We searched among 14 crystals of space group R-3m for one with a maximum zone-centre phonon frequency without LO shift of 215 cm⁻¹, within 20 cm⁻¹, calculating the maximum zone-centre phonon frequency without LO shift with PBEsol in VASP for one candidate at a time. Values of the mean nearest-neighbour distance for all candidates are available from earlier calculations and are listed below.

```
candidate,mean nearest-neighbour distance (Å)
ZnPbS2,2.65
MgSnSe2,2.82
Li,3.04
YZrN2,2.31
Zn2AlGa3O8,1.95
YSc2InN4,2.28
Li4IN,2.15
BiOF,2.33
HfSnO4,2.17
Li4BrN,2.10
NaCrSe2,2.64
NaGaSe2,2.70
YScGa2N4,2.21
KLuTe2,3.13
```

Earlier results for crystals of space group R-3m link a larger mean nearest-neighbour distance to a lower maximum zone-centre phonon frequency without LO shift in most cases, and this tendency served as a guide in choosing among them.

1. The search started with BiOF, whose maximum zone-centre phonon frequency without LO shift comes out as 474 cm⁻¹.
2. This is above the target, so we turned to a crystal with a larger mean nearest-neighbour distance, namely NaGaSe2 (2.70 Å), which gives 237 cm⁻¹.
3. As the value lies above the target, the search continued with MgSnSe2, which has a larger mean nearest-neighbour distance of 2.82 Å and gives 226 cm⁻¹.

This crystal is therefore the one sought, and the search ended after three runs.